The question now is which of 14 crystals that contain lead has a minimum direct gap of 2.78 eV, to within 0.08 eV. I calculate the minimum direct gap with PBEsol in the unnamed code, one candidate at a time.

Earlier calculations give me the mean nearest-neighbour distance for each candidate, as follows.

\begin{tabular}{lrr}
\hline
candidate & structure & mean nearest-neighbour distance (Å) \\
\hline
HfTi2Pb3O9 & Pmm2 & 2.02 \\
Sn9Pb3O16 & C222 & 2.14 \\
MgPb2Te2Se & I4/mmm & 2.87 \\
Pb2SeS & P3m1 & 2.91 \\
Ti3SnPb2O9 & P-3m1 & 2.11 \\
Zr2ZnPbS6 & Pmm2 & 2.40 \\
HgPb5S6 & P-6m2 & 2.77 \\
Ti3PbO8 & Cmmm & 1.97 \\
HgPb3Se4 & R-3m & 2.98 \\
Pb5Te2Se2S & R3m & 3.06 \\
Sr4SnPbO8 & C2/m & 2.17 \\
LaNbPb2O6 & Fm-3m & 2.22 \\
CdPb6Se7 & R-3m & 3.00 \\
PbSeO3 & P2\_1/m & 1.87 \\
\hline
\end{tabular}

Within crystals that contain lead, earlier results point to a trend: the mean nearest-neighbour distance and the minimum direct gap mostly move in opposite directions. I choose the next candidate with this in mind.

The first candidate is Ti3SnPb2O9. It gives 1.33 eV. That is too low, so I turn to a crystal with a smaller mean nearest-neighbour distance: PbSeO3, at 1.87 Å. It gives 2.82 eV. That is within the tolerance, so this is the crystal I was looking for.